We search 12 crystals of three elements for a crystal whose minimum direct gap is 5.3 eV to within 0.2 eV. Each candidate is calculated separately with PBE+D3, using Quantum ESPRESSO. Before these calculations, all structures were relaxed with a different method, PBEsol.

The table gives the known mean atomic mass of every candidate.

| candidate | structure | mean atomic mass (u) |
|---|---|---|
| GaAlSb2 | P3m1 | 85.1 |
| AlCuCl4 | P-42c | 38.7 |
| CdZnS2 | P3m1 | 60.5 |
| SiGe3O8 | R-3 | 31.2 |
| AlAgO2 | R-3m | 41.7 |
| ZnHgS2 | P3m1 | 82.5 |
| BaSeO3 | P2_1/m | 52.9 |
| BaCO3 | R32 | 39.5 |
| AlBP2 | R3m | 24.9 |
| LiAsF6 | R-3 | 24.5 |
| LaSF | P4/nmm | 63.3 |
| ZnCdTe2 | P3m1 | 108.2 |

For crystals of three elements, earlier results suggest that the minimum direct gap is mostly smaller where the mean atomic mass is higher. We use this as a guide.

Starting with ZnCdTe2, we obtain 0.8 eV.

Since the result is below the target, the next candidate should have a lower mean atomic mass. We choose SiGe3O8 (31.2 u), which gives 1.7 eV.

Because the last result is too low, the next choice is LiAsF6, a crystal with a lower mean atomic mass (24.5 u). It gives 5.3 eV.

After three runs, LiAsF6 gives 5.3 eV, which meets the target of 5.3 eV.